The target is a band gap of 0.418 eV, within 0.070 eV. There are 12 films with (100) faces that contain antimony to choose from. Candidates are calculated one by one, using r2SCAN in VASP 6.6.1.

The mean nearest-neighbour distance of every candidate is known from earlier calculations. Here they are.

```
candidate        crystal structure    film  mean nearest-neighbour distance (Å)
MgSb2O6(100)              P4_2/mnm   7.1 Å                                1.947
GaIn2Sb3(100)                 Imm2   4.5 Å                                2.682
Ga3In2Sb5(100)                Imm2   8.9 Å                                2.685
ThSb2(100)                  P4/nmm   6.5 Å                                3.126
LaAgSb2(100)                P4/nmm   6.6 Å                                2.968
Al2InSbAs2(100)               Imm2   8.4 Å                                2.507
In3SbAsP(100)                 Imm2   6.5 Å                                2.635
In3Sb2As(100)                I-4m2   9.0 Å                                2.734
NaSbO3(100)                   Pnma   8.2 Å                                1.998
Al4GaSb5(100)                 Imm2   4.4 Å                                2.612
NaZnSb(100)                 P4/nmm   8.8 Å                                2.820
KCdSb(100)                  P4/nmm  19.2 Å                                3.125
```

Earlier results cover films with (100) faces that contain antimony. In them, the band gap is mostly smaller where the mean nearest-neighbour distance is larger. This helps decide which candidate to try. Start with In3Sb2As(100). The calculation gives 0.871 eV. The value is too high. The next crystal, LaAgSb2(100), has a larger mean nearest-neighbour distance: 2.968 Å. It gives 0.000 eV. A straight line through the last two results puts the target at a mean nearest-neighbour distance of about 2.856 Å. Among the crystals left, NaZnSb(100) comes nearest, at 2.820 Å. It gives 0.445 eV. This is the crystal we were looking for.